Value of the strain along [010] under uniaxial stress for a chosen volume per atom in NiPt3Si2Ge2 (Pm)

Which strain along [010] under uniaxial stress gives NiPt3Si2Ge2 (Pm) a volume per atom of 15.44 Å³, within 0.01 Å³? Runs with SevenNet-0 in SevenNet 0.13.0 settle the question. Calculations are available only at the following settings: 0, +1.2, +2.4 and +3.6 %.

The search begins at +2.4 %, with a result of 15.41 Å³.

The value so far is too low. Since stretching a crystal usually gives it more volume, the next run uses +3.6 %, which gives 15.44 Å³. The target of 15.44 Å³ is thus met within the tolerance, and the search stops here.